The target is a volume per atom of 13.92 Å³ for TiNbCu4 (Amm2), to within 0.01 Å³. The setting varied is biaxial strain in the (001) plane, and each run uses PET-OMat-S in UPET. Calculations are available only at the following settings: -1, -0.5, 0, +0.5 and +1 %.

The search begins at 0 %, with a result of 13.78 Å³.

The value so far is too low. Since stretching a crystal usually gives it more volume, the next setting is +0.5 %, on the side this points to. It gives 13.85 Å³.

On a straight line through the previous two results the target falls at about +1.00 %. Running at +1 %, the nearest setting, gives 13.91 Å³.

The search is complete after three runs, since the result lies within the tolerance.